**Picking one of the crystals of three elements by its effective hole mass**

We have 17 crystals of three elements to choose from. We want one with an effective hole mass of 0.48 mₑ, give or take 0.04 mₑ. Each candidate is calculated in turn with PBEsol in FLEUR.

First, the minimum direct gap of every candidate. Earlier calculations give these values:

```
candidate         structure  minimum direct gap (eV)
GaBP2                   R3m                      1.2
NaAgCl2              P4/mmm                      3.3
MgHgS2                P-4m2                      1.1
NaInS2                 R-3m                      2.0
MgMoN2             P6_3/mmc                      1.6
Tl2MoO6               P-31m                      1.2
Al3AsP2                P3m1                      2.3
KLaTe2                 R-3m                      2.0
B2SbAs                  R3m                      1.4
Al4SbAs3              P-43m                      0.6
Be2CdN2               P-3m1                      1.6
LaNbO4                 Cmmm                      2.5
Al5InN6                P2/m                      3.5
BaNaP                 P-62m                      0.8
Si7SnC8                P3m1                      2.5
TlBiI4                 Cmmm                      1.0
HfSnO3     cubic perovskite                      1.7
```

We can lean on earlier results for crystals of three elements. In those, crystals with a larger minimum direct gap mostly had a larger effective hole mass. The choice follows this trend.

We start with BaNaP. The result is 0.31 mₑ. This is too low, so we go to a crystal with a larger minimum direct gap. That is GaBP2, with 1.2 eV. Its result is 0.26 mₑ. GaBP2 moved us away from the target. The minimum direct gap alone does not decide the result. The search continues. We are below the target. So we look for a larger minimum direct gap. MgMoN2, at 1.6 eV, gives 0.41 mₑ. A linear estimate through the last two points gives a minimum direct gap of about 1.8 eV. Among the remaining crystals, HfSnO3 is nearest (1.7 eV). We get 0.38 mₑ. The result for HfSnO3 moved away from the target. That goes against the rule of thumb. So the minimum direct gap is not all that counts. The search goes on. We are below the target. So we look for a larger minimum direct gap. KLaTe2, at 2.0 eV, gives 0.47 mₑ. It meets the target within the tolerance. We have found our crystal.